For Zn2GaPN4 (I-4), the question is at which biaxial strain in the (001) plane the minimum direct gap reaches 3.382 eV, within 0.007 eV. Calculations with PBEsol+U in VASP 6.6.1 answer it one run at a time. Only the following settings can be computed: 0, +1, +2 and +3 %.

A first calculation at 0 % yields 3.474 eV.
The first run already used a setting at one end of the available range, and its result came out too high. That leaves only settings on one side to try, so the next run uses +2 %. It gives 3.381 eV.
With this, the target of 3.382 eV is met within the tolerance, and no further runs are needed.
Between the calculated points, the exact value of 3.382 eV would fall at roughly +1.98 %.